Searching among point defects in crystals that contain rubidium for a target change in volume per atom

Which of these 13 point defects in crystals that contain rubidium has a change in volume per atom of 33.3 %, within 0.3 %? To answer that, the candidates were calculated one at a time with SevenNet-l3i5 in SevenNet 0.13.0. Earlier calculations give the distance to the site's neighbours for every candidate, listed here:

\begin{tabular}{lrrr}
\hline
candidate & crystal structure & defect & mean distance to neighbours (Å) \\
\hline
RbKAl2Ge2O8 & P3 & 12.5\% H & 1.8861 \\
RbNiCl3 & P6\_3/mmc & Sb-doped, cell of 30 atoms & 2.6393 \\
RbF & rock salt & Cs-doped, cell of 32 atoms & 2.9636 \\
Rb & bcc & K-doped, cell of 32 atoms & 4.9646 \\
RbLi2H3 & P-3m1 & 25\% Mg & 2.2001 \\
Rb2Sc2Bi2S & I4/mmm & Sb-doped, cell of 35 atoms & 3.1005 \\
Cs2RbF3 & Fmmm & Se-doped, −1.2\% biaxial strain in the (110) plane, cell of 30 atoms & 3.2832 \\
RbScO2 & P6\_3/mmc & Pb-doped, −4.5\% biaxial strain in the (0001) plane, cell of 32 atoms & 2.3061 \\
RbNa2BO3 & Pmmn & 16.7\% H & 1.2789 \\
RbZn4As3 & P4/mmm & Sr-doped, cell of 32 atoms & 3.9006 \\
RbSn2P3O12 & R-3 & Bi-doped, cell of 36 atoms & 2.2995 \\
RbLuF4 & R-3m & Sr-doped, cell of 24 atoms & 2.4768 \\
CsRbCl2 & P4/mmm & Sr-doped, +2\% biaxial strain in the (001) plane, cell of 32 atoms & 3.2293 \\
\hline
\end{tabular}

Earlier results for point defects in crystals that contain rubidium show that those with a larger distance to the site's neighbours mostly have a smaller change in volume per atom. That gives a sensible way to choose which candidate to try. The search begins with Sr-doped RbZn4As3. Its change in volume per atom is -2.7 %. That is too low, so the next candidate should have a smaller distance to the site's neighbours: RbNa2BO3 with 16.7% H, with a distance to the site's neighbours of 1.2789 Å. It gives 33.5 %. That is close enough to 33.3 %, so the search stops with this crystal.